Exercise: search 13 single layers for an electron affinity of 4.352 eV. The tolerance is 0.080 eV. We calculate one candidate at a time with PBE in the unnamed plane-wave code.

The table lists the band gap of each candidate. These values come from earlier calculations.

```json
[
  {"candidate": "Sc4Te4SeS", "band gap (eV)": 0.4},
  {"candidate": "Bi4Te3S3", "band gap (eV)": 0.9},
  {"candidate": "Bi4Te3Se3", "band gap (eV)": 0.9},
  {"candidate": "AlN", "band gap (eV)": 2.9},
  {"candidate": "Ga2In2Te2SeS", "band gap (eV)": 1.2},
  {"candidate": "BaCaBi2S4F2", "band gap (eV)": 0.9},
  {"candidate": "MgAu2SiS4", "band gap (eV)": 2.0},
  {"candidate": "Bi4Te3O3", "band gap (eV)": 0.5},
  {"candidate": "NiCl2", "band gap (eV)": 1.2},
  {"candidate": "Bi2Te2O", "band gap (eV)": 0.5},
  {"candidate": "ZrTiSe4", "band gap (eV)": 0.0},
  {"candidate": "SiSe2", "band gap (eV)": 2.7},
  {"candidate": "SiF4", "band gap (eV)": 6.8}
]
```

For single layers, earlier results link the band gap to the electron affinity. A larger band gap mostly comes with a smaller electron affinity. The search follows this trend.

The first candidate is Bi4Te3S3. Its electron affinity comes out as 4.850 eV. This is too high. So we choose a crystal with a larger band gap: MgAu2SiS4, with 2.0 eV. It gives 3.454 eV. The last result lies below the target. We pick Ga2In2Te2SeS, since its band gap of 1.2 eV is smaller. Its result is 4.311 eV. The value matches the target within the tolerance. This crystal is the one sought, found after three runs.